We search 10 crystals that contain indium for a formation energy of −1.37 eV/atom within 0.05 eV/atom, running LDA in VASP for one candidate after another.

Earlier calculations give the following values of volume per atom for the candidates.

```
candidate           volume per atom (Å³)
Sc3In2N5 (I4/mmm)                  11.50
GaIn3Sb4 (P-43m)                   32.19
InAg3 (Cu3Au type)                 17.11
Al2InBP4 (R3m)                     19.04
AlGaIn6N8 (P3m1)                   13.87
GaInSeS (P-6m2)                    24.19
Sc2AlInO6 (R3)                     10.70
InCuS (Cmme)                       24.95
Ga3InSb4 (R3m)                     29.27
InSbSe2 (I4/mcm)                   24.87
```

Earlier results for crystals that contain indium show that those with a larger volume per atom mostly have a higher formation energy. This guides the choice of the next candidate.

1. Starting with InSbSe2, we obtain a formation energy of −0.09 eV/atom.
2. Too high. The next candidate, AlGaIn6N8, has a smaller volume per atom of 13.87 Å³ and gives −0.45 eV/atom.
3. Above the target, so the search turns to a smaller volume per atom. Sc2AlInO6, at 10.70 Å³, yields −3.27 eV/atom.
4. Joining the last two results by a straight line gives a volume per atom of about 12.84 Å³. Sc3In2N5, with 11.50 Å³, is nearest among those left and yields −1.35 eV/atom.

This crystal meets the target of −1.37 eV/atom within tolerance, so the search stops.